At what share of Pb replaced by Sn does the mean nearest-neighbour distance of PbSe (rock salt) reach 3.0214 Å, within 0.0040 Å? We answer this with calculations using PBEsol in SIESTA 5.4.2. Only the following settings are available for runs: 0, 25, 50, 75 and 100 %.

The run at 50 % comes first and gives 3.0375 Å.

We are above the target and do not yet know in which direction the value falls, so a second run is made at 100 %. It yields 2.9982 Å.

If the value changes linearly, the target lies at about 70 %. So we take 75 %, the nearest setting, and find 3.0192 Å.

We have reached the target of 3.0214 Å within the tolerance, which ends the search.